Progress on finding the biaxial strain in the (0001) plane that gives ZrHfSe2S2 (P3m1) the wanted density

For ZrHfSe2S2 (P3m1) we set out to find the biaxial strain in the (0001) plane at which its density reaches 5.826 g/cm³, within 0.020 g/cm³, by calculation with PBE+D3(BJ) in VASP 6.6.1. Only the settings -1.2, 0, +1.2 and +2.4 % were available for runs, and no values between them have been computed.

Our starting point was -1.2 %, where the calculation gave 6.047 g/cm³. The value obtained so far was too high, and since stretching a crystal usually lowers its density, the search moved to 0 %, which gave 5.925 g/cm³. The last two runs, joined by a straight line, point to about +1.0 %. At +1.2 %, the nearest setting we could use, the calculation gave 5.820 g/cm³. This lies within the tolerance, so the search ended here after three runs.